We ask at which biaxial strain in the (0001) plane the density of Zn2SeS (P3m1) reaches 4.63 g/cm³, within 0.01 g/cm³. We answer this with PET-OMat-S calculations in UPET 0.3.1. Calculations are available only at -1.6, -0.8, 0, +0.8 and +1.6 %.

The first run, at 0 %, gives 4.58 g/cm³. The result to date is too low. The next step follows from the fact that stretching a crystal usually lowers its density. Setting -0.8 % gives 4.64 g/cm³. It matches 4.63 g/cm³ within the tolerance. The search ends after two runs. An interpolation between the runs places exactly 4.63 g/cm³ near -0.667 %.